The question addressed here is at which biaxial strain in the (001) plane the mean nearest-neighbour distance of AlGaInP3 (Imm2) equals 2.4248 Å to within 0.0020 Å. Calculations with GFN1-xTB in tblite are used to answer it. The available runs are restricted to the settings -1.5, 0, +1.5 and +3 %.

The initial run is made at 0 % and gives 2.4359 Å. As the current value is too high and stretching a crystal usually moves its atoms apart, the search moves to -1.5 %. The result there is 2.4244 Å. The result agrees with the target of 2.4248 Å within the tolerance, so no further run is needed. From interpolation between the runs, exactly 2.4248 Å corresponds to a setting of about -1.45 %.